## Selecting from crystals of space group C2/m by formation energy

We search 13 crystals of space group C2/m for one with a formation energy of −1.27 eV/atom (to within 0.10 eV/atom), calculating candidates one by one with BEEF-vdW in VASP. Earlier calculations give the mean nearest-neighbour distance of each candidate, listed below.

```json
[
  {"candidate": "Al4CoCu", "mean nearest-neighbour distance (Å)": 2.58},
  {"candidate": "Al4NiCu", "mean nearest-neighbour distance (Å)": 2.63},
  {"candidate": "NbGaO4", "mean nearest-neighbour distance (Å)": 1.90},
  {"candidate": "ScAl2Ag3O6", "mean nearest-neighbour distance (Å)": 2.01},
  {"candidate": "Y2Si2Se7", "mean nearest-neighbour distance (Å)": 2.39},
  {"candidate": "La2Si2O7", "mean nearest-neighbour distance (Å)": 1.79},
  {"candidate": "Zn6SeS5", "mean nearest-neighbour distance (Å)": 2.53},
  {"candidate": "Sr2Sb2S3O2", "mean nearest-neighbour distance (Å)": 2.36},
  {"candidate": "Zn6Se5S", "mean nearest-neighbour distance (Å)": 2.63},
  {"candidate": "WP2", "mean nearest-neighbour distance (Å)": 2.39},
  {"candidate": "Y2Si2O7", "mean nearest-neighbour distance (Å)": 1.75},
  {"candidate": "Al4CuRh", "mean nearest-neighbour distance (Å)": 2.64},
  {"candidate": "Y2Si2S7", "mean nearest-neighbour distance (Å)": 2.23}
]
```

Among crystals of space group C2/m, a larger mean nearest-neighbour distance has mostly gone with a higher formation energy in earlier results. We use this to pick candidates.

Al4CoCu comes first, and its formation energy is −0.21 eV/atom. To bring the value down, the search moves to a smaller mean nearest-neighbour distance and takes Y2Si2S7 (2.23 Å), which gives −1.24 eV/atom. This crystal is the one we were looking for, and the search ends here after two runs.